This protocol describes a search through 10 crystals that contain platinum for a mean nearest-neighbour distance of 2.73 Å, within 0.02 Å. The candidates are calculated one by one with VASP at the PBEsol level. For every candidate, the mean atomic mass is known beforehand. It is given in the following table.

| candidate | mean atomic mass (u) |
|---|---|
| Pd2Pt3 (C2/m) | 160 |
| MnFe4Ni8PdPt2 (Fmm2) | 78 |
| CoPtB (Fmmm) | 88 |
| YScPt2Bi2 (P-4m2) | 157 |
| ZrPt3Si3Ge (Pm) | 104 |
| Mn3Ni2Pt3 (P4mm) | 108 |
| AgPt3 (Cu3Au type) | 173 |
| Mg2Co3Pt3C2 (P-4m2) | 83 |
| PtAs2 (C2/c) | 115 |
| Al2NiPt (P4/mmm) | 77 |

The choice is guided by earlier results for crystals that contain platinum. In those, crystals with a higher mean atomic mass mostly show a larger mean nearest-neighbour distance.

1. The first candidate is Mg2Co3Pt3C2. Its mean nearest-neighbour distance comes out as 2.12 Å.
2. Too low. The next candidate should have a higher mean atomic mass, so we take AgPt3, whose mean atomic mass is 173 u. Result: 2.78 Å.
3. A straight line through the two latest points gives a mean atomic mass of about 166 u. The nearest candidate left is Pd2Pt3 (160 u), which gives 2.73 Å.

This value matches the target of 2.73 Å, so the crystal is the one sought, and we stop here.